At which biaxial strain in the (0001) plane does Hg4Se3S (P3m1) have a density of 8.093 g/cm³, within 0.020 g/cm³? Calculations with AM05 in SIESTA provide the answer. It is worth keeping in mind that the runs are limited to a fixed set of settings, namely -2.4, -1.2, 0, +1.2 and +2.4 %.

A first calculation at +2.4 % yields 7.806 g/cm³. As stretching a crystal usually lowers its density, and the present value is too low, the search moves towards 0 %. With this setting we obtain 7.985 g/cm³. The linear estimate from the last two runs is about -1.4 %. The nearest available setting is -1.2 %, and there the value is 8.082 g/cm³. This is within the tolerance of the target, so the search ends here.

Each run mentioned above appears in the table that follows, in the sequence in which it was carried out.

| strain (%) | density (g/cm³) |
|---|---|
| 2.4 | 7.806 |
| 0 | 7.985 |
| -1.2 | 8.082 |